Finding the biaxial strain in the (001) plane that gives NbAlFe2 (Heusler) a chosen density

For NbAlFe2 (Heusler), the density is to reach 7.27 g/cm³, within 0.02 g/cm³. The biaxial strain in the (001) plane needed for this is found with PET-OMat-S calculations in UPET 0.3.1. Runs are available only at -1.5, -0.75, 0, +0.75 and +1.5 %.

The first run, at 0 %, gives 7.42 g/cm³.

So far the value is too high. It is known that stretching a crystal usually lowers its density. The search therefore moves to +1.5 %, which gives 7.26 g/cm³.

This lies close enough to the target of 7.27 g/cm³. The search stops after two runs.